Finding the pressure that gives Sr2HfTiO6 (P4/mmm) the wanted mean nearest-neighbour distance

Problem: at which pressure does the mean nearest-neighbour distance of Sr2HfTiO6 (P4/mmm) reach 2.1202 Å, to within 0.0020 Å? We answer this with PBEsol calculations in Quantum ESPRESSO. Keep in mind that calculations are available only at 0, 3, 6, 9 and 12 GPa, so the answer has to be one of these settings.

At 0 GPa, the first calculation yields 2.1332 Å.

So far the result is too high. Recall that pressure usually brings the atoms closer together. Following that, we try 3 GPa next and obtain 2.1215 Å.

The result lies within the tolerance, and we are done.